**Screening crystals that contain gallium by estimated Vickers hardness**

Using PBE in ABINIT 10.8.3, I calculate the estimated Vickers hardness of 10 crystals that contain gallium one at a time until one gives 17.54 GPa within 0.50 GPa.

For each candidate, the mean nearest-neighbour distance is available from earlier calculations:

\begin{tabular}{lrr}
\hline
candidate & structure & mean nearest-neighbour distance (Å) \\
\hline
GaAlP2 & P-4m2 & 2.3841 \\
GaN & wurtzite & 1.9694 \\
GaAs & zinc blende & 2.4885 \\
AlGaSbP & P3m1 & 2.4689 \\
GaSb & zinc blende & 2.6932 \\
GaP & zinc blende & 2.3862 \\
GaB3P4 & P-43m & 2.0580 \\
Al5GaN6 & P31m & 1.9065 \\
AlGaSbAs & P3m1 & 2.5539 \\
GaN & zinc blende & 1.9718 \\
\hline
\end{tabular}

My choice was guided by earlier results for crystals that contain gallium. In these, a larger mean nearest-neighbour distance mostly comes with a lower estimated Vickers hardness. I start with GaSb, whose estimated Vickers hardness comes out at 4.27 GPa. The last result falls short, so I turn to GaN (zinc blende), whose mean nearest-neighbour distance of 1.9718 Å is smaller. This gives 15.28 GPa. Too low, so next comes Al5GaN6 with a smaller mean nearest-neighbour distance of 1.9065 Å, giving 17.88 GPa. This crystal meets the target of 17.54 GPa, which ends the search.